Setting the volume per atom of InNi2 (P6_3/mmc) through the choice of pressure

Which pressure gives InNi2 (P6_3/mmc) a volume per atom of 13.09 Å³, within 0.03 Å³? Runs with PET-MAD-S 1.6 in UPET 0.3.1 settle it. Calculations are limited to the settings 0, 2, 4 and 6 GPa.

The first run, at 0 GPa, gives 13.59 Å³. The value so far is too high. Since pressure lowers the volume per atom, the next setting is 2 GPa, which gives 13.41 Å³. The linear estimate from the last two runs is about 5.6 GPa, so the next run is at 6 GPa, the closest available setting: 13.08 Å³. The result is close enough to 13.09 Å³, and the search ends here.